In this exercise, the maximum zone-centre phonon frequency without LO shift of 14 crystals of space group R3m is calculated one candidate at a time, using r2SCAN+rVV10 in the unnamed code, until one comes within 9.0 cm⁻¹ of 436.1 cm⁻¹.

The following table gives the volume per atom for each candidate, as found in earlier calculations.

| candidate | volume per atom (Å³) |
|---|---|
| InS | 26.3 |
| MoS2 | 18.0 |
| Sb2Te2S | 29.5 |
| WSe2 | 20.7 |
| InTe | 35.8 |
| Hg2TeSe | 31.8 |
| MoTe2 | 25.8 |
| Ga2TeSe | 27.5 |
| Cs2TiBr3Cl3 | 31.3 |
| Sc2GeSe4 | 24.5 |
| WS2 | 18.1 |
| InSe | 29.4 |
| ReTeS | 21.0 |
| NbTe2 | 27.1 |

In earlier results for crystals of space group R3m, crystals with a larger volume per atom have usually had a lower maximum zone-centre phonon frequency without LO shift. The search makes use of this trend.

We start with Sc2GeSe4. Its maximum zone-centre phonon frequency without LO shift is calculated to be 299.1 cm⁻¹. The value lies below the target, and the next choice is therefore MoS2, with a smaller volume per atom of 18.0 Å³. Its result is 469.3 cm⁻¹. From a straight line through the two most recent results, we need a volume per atom of about 19.3 Å³. WS2, with 18.1 Å³, is the closest of the remaining candidates and gives 437.7 cm⁻¹. The target of 436.1 cm⁻¹ is met within the tolerance, so this is the crystal we wanted.